For LiYO2 (P2_1/c), the minimum direct gap should reach 3.001 eV, give or take 0.008 eV. The setting varied is the thickness of a film with (010) faces, and each run uses PBEsol in Quantum ESPRESSO. Runs are available only at the following settings: 6.1, 9.1, 12.2 and 15.2 Å.

Starting at 6.1 Å, the calculation gives 2.877 eV.

A first run at the edge of the range gave too low a value. There is nothing further out to try, so the search moves inward to 9.1 Å, which yields 3.000 eV. This result is close enough to the target of 3.001 eV, and the search stops after two runs.